The aim is to find the biaxial strain in the (0001) plane that brings the density of WMoSe4 (P-6m2) to 8.312 g/cm³, within 0.020 g/cm³. We answer this with rev-vdW-DF2 in VASP. The available settings are limited to -3.6, -2.4, -1.2 and 0 %.

A first run at -1.2 % gives a value of 8.169 g/cm³.

The current value is too low. Since stretching a crystal usually lowers its density, the next run uses -3.6 % and gives 8.480 g/cm³.

The last two runs define a straight line that meets the target at about -2.3 %. We therefore calculate at -2.4 %, the nearest option, which gives 8.322 g/cm³.

This satisfies the tolerance, and the search concludes.